A value of the pressure is sought for which BaHfAl2O6 (P4/mmm) has a lattice parameter a of 3.66 Å, within 0.01 Å. The lattice parameter a is calculated with PBEsol using the unnamed plane-wave code. Calculations are available only at the settings 0, 5, 10 and 20 GPa.

The first run, at 0 GPa, gives 3.73 Å. A value that is too high has been obtained up to this point. Given that pressure usually shortens the lattice parameters, the next run is made at 10 GPa. The result is 3.68 Å. The result moved toward the target without reaching it. Continuing to 20 GPa gives 3.63 Å. The results for 10 GPa and 20 GPa, two adjacent settings, bracket the target of 3.66 Å, yet neither lies within the tolerance, so no setting can be given. Of the two, 10 GPa comes closest, with 3.68 Å. The target is reached at about 14.0 GPa when a straight line is drawn between the two results.

In the table below, each run is given in the order in which it was performed.

```
pressure (GPa)  a (Å)
0                3.73
10               3.68
20               3.63
```